For AgW4 (Fmmm), the biaxial strain in the (001) plane is sought at which a volume per atom of 16.22 Å³ is obtained, with a tolerance of 0.03 Å³. All runs were carried out with PBE in VASP. The set of settings for which runs are possible is limited to -1.2, 0, +1.2 and +2.4 %.

Starting at +1.2 %, the calculation yields 16.68 Å³. It is known that stretching a crystal usually gives it more volume. With the value so far too high, −1.2 % was therefore calculated next, giving 16.20 Å³.

This result meets the target within the tolerance. The search was accordingly concluded, two runs having been made in all. Interpolating between the results, a value of exactly 16.22 Å³ corresponds to a setting of approximately −1.10 %.